### Which of the crystals of space group I4/mcm has the wanted mean nearest-neighbour distance

There are 15 crystals of space group I4/mcm to choose from. We look for one with a mean nearest-neighbour distance of 2.70 Å, within 0.03 Å, calculating one candidate at a time with PET-OMAD-S in UPET 0.3.1. The following table gives the known mean atomic mass of each candidate.

```
candidate  mean atomic mass (u)
RhPb2                     172.4
InTlS2                     95.8
CsInSe2                   101.4
TlS                       118.2
NaHF2                      15.5
CdTiO3                     41.7
Sr5Ge3H                    73.0
Ga5Pd                      75.8
Al2Au                      83.6
Al2Cu                      39.2
InAgSe2                    95.2
TlAgI2                    141.5
AlPt3                     153.1
CuIr2                     149.3
KAlTe2                     80.3
```

In earlier results for crystals of space group I4/mcm, the mean atomic mass and the mean nearest-neighbour distance mostly rise together, so a higher mean atomic mass points to a larger mean nearest-neighbour distance. This rule informs the choice.

For InAgSe2, the first candidate, the calculation yields 2.75 Å.

Too high a result points to a crystal with a lower mean atomic mass. The choice is KAlTe2, with 80.3 u. It yields 2.85 Å.

Contrary to the rule of thumb, KAlTe2 takes the result further from the target. Other factors besides the mean atomic mass must play a part. We go on. Since the value is too high, the next candidate should have a lower mean atomic mass. For Sr5Ge3H (73.0 u), the result is 2.68 Å.

With this result the target is met within the tolerance. This crystal is the answer, and the search took three runs.